The task is to find, among 12 crystals that contain iodine, a crystal whose band gap is 4.02 eV, within 0.10 eV. Each candidate is calculated in turn with PBE+D3(BJ) as implemented in ABINIT 10.8.3.

The table below lists the mean nearest-neighbour distance of the candidates, as obtained in earlier calculations.

```
candidate	mean nearest-neighbour distance (Å)
TeI2 (rutile)	3.0017
KI (rock salt)	3.5061
PbI2 (R-3m)	3.2380
K4ICl3 (Pm-3m)	3.2538
MgB2I8 (P-3m1)	2.3134
Mg4I7Br (P3m1)	2.8461
NaAg3I4 (P-43m)	2.8504
BiI3 (C2/m)	3.0916
K2ICl (P4/mmm)	3.3556
Sb2IBrO2 (P4mm)	2.5868
CdI2 (CdI2 type)	2.9994
PbI2 (CdI2 type)	3.2383
```

In crystals that contain iodine, as earlier results show, those with a larger mean nearest-neighbour distance mostly also have a larger band gap. The search is directed accordingly.

The first candidate is TeI2, with a band gap of 0.54 eV. This is too low, so a crystal with a larger mean nearest-neighbour distance comes next: KI, whose mean nearest-neighbour distance is 3.5061 Å. It gives 4.02 eV. No further crystals need to be examined, since this one meets the target within the tolerance.